For Ga4Sn3Pb (I-42m), the pressure is sought that gives a lattice parameter c of 6.1432 Å to within 0.0030 Å. Each setting is evaluated with PBEsol in the unnamed plane-wave code. Runs can be carried out at 0, 0.5, 1 and 1.5 GPa, and at no other settings.

At 0 GPa, the initial calculation yields 6.1620 Å. It is known that pressure usually shortens the lattice parameters. With the current value too high, the search therefore continues at 0.5 GPa, where the result is 6.1426 Å. In total two runs were needed, as this result falls within the tolerance. From interpolation between the runs, a value of exactly 6.1432 Å is expected at about 0.485 GPa.